**Screening crystals that contain aluminium for a specified maximum zone-centre phonon frequency without LO shift**

Which of 9 crystals that contain aluminium has a maximum zone-centre phonon frequency without LO shift of 808.2 cm⁻¹, to within 20.0 cm⁻¹? To answer this, the maximum zone-centre phonon frequency without LO shift is calculated with PET-MAD-S 1.6 in UPET 0.3.1 for one candidate at a time. Earlier calculations provide the mean nearest-neighbour distance for every candidate, as given in the following table.

```
candidate,mean nearest-neighbour distance (Å)
AlGa3Sb2N2 (Cmm2),2.1332
Al6SbAs3N2 (P3m1),2.1898
GaAl3N4 (Pmm2),1.8975
AlB2PN2 (Imm2),1.5980
Al7AsP6 (Cm),2.3758
Al2GaInSb4 (Pm),2.6831
NbAlRu2 (P4/mmm),2.6690
Al3InN4 (P3m1),1.9125
Al3InCd2Se8 (C2),2.4523
```

Previous results for crystals that contain aluminium indicate that the maximum zone-centre phonon frequency without LO shift is mostly lower where the mean nearest-neighbour distance is larger. This relation informs the selection.

The search begins with AlB2PN2, whose maximum zone-centre phonon frequency without LO shift is calculated to be 1290.8 cm⁻¹.

This result is too high, so a crystal with a larger mean nearest-neighbour distance is taken next: AlGa3Sb2N2, with a mean nearest-neighbour distance of 2.1332 Å. It gives 678.6 cm⁻¹.

The last two results, joined by a straight line, point to a mean nearest-neighbour distance of about 2.0199 Å. This is best matched among the remaining candidates by Al3InN4 (1.9125 Å), for which the value is 816.4 cm⁻¹.

This crystal is therefore the one sought, and the search ends.